Looking through crystals that contain lead for a set minimum direct gap

Here are 10 crystals that contain lead. We want one whose minimum direct gap comes to 0.69 eV, within 0.05 eV. Candidates are calculated one after another with LDA (VWN) in FLEUR. These calculations start from structures relaxed with r2SCAN+rVV10.

The mean atomic mass of each candidate is known in advance, as the table shows:

| candidate | mean atomic mass (u) |
|---|---|
| PbSe (Cmcm) | 143 |
| Pb3Te2Se (P-3m1) | 159 |
| Pb2SeS (P4/nmm) | 131 |
| PbBi2Te4 (R-3m) | 162 |
| CdPbSeS (R3m) | 108 |
| CdPbO2 (P4/nmm) | 88 |
| PbIF (P4/nmm) | 118 |
| PbSb2Te4 (R-3m) | 137 |
| SnPbSeS (Amm2) | 109 |
| Pb2TeSe (Pmn2_1) | 155 |

For crystals that contain lead, the mean atomic mass and the minimum direct gap tend to move in opposite directions. Earlier results show that a higher mean atomic mass mostly means a smaller minimum direct gap. The search follows that hint.

The first candidate is PbIF. Its minimum direct gap comes out at 1.60 eV. That is too high, so the next candidate should have a higher mean atomic mass. The choice is PbBi2Te4, whose mean atomic mass is 162 u. It gives 0.51 eV. By a linear estimate, the target sits at a mean atomic mass of about 155 u. The best match left is Pb2TeSe, whose mean atomic mass is 155 u. The calculation gives 0.41 eV. The guide misleads here. The result for Pb2TeSe moved away from the target, showing that the mean atomic mass is not everything. We keep going. To raise the value, we pick a crystal with a lower mean atomic mass, PbSe at 143 u. It gives 0.71 eV. This crystal is the one the search was looking for.